# Determining the biaxial strain in the (0001) plane needed for a given mean nearest-neighbour distance of AlBN2 (P3m1)

Our question concerns AlBN2 (P3m1): for which biaxial strain in the (0001) plane is its mean nearest-neighbour distance equal to 1.659 Å, within a tolerance of 0.001 Å? We answer it by calculation, using SevenNet 0.13.0 with SevenNet-l3i5. The available settings are limited to -3.6, -2.4, -1.2 and 0 %, and the answer must be sought among these.

To begin with, we try -2.4 %, and the result is 1.647 Å.

The value so far is too low. We know that stretching a crystal usually moves its atoms apart, so the next setting to try is -1.2 %. It gives 1.654 Å.

A straight line through the last two results reaches the target at about -0.3 %. The nearest available setting is 0 %, which gives 1.659 Å.

With this result the target is met within the tolerance. In total the search required three runs.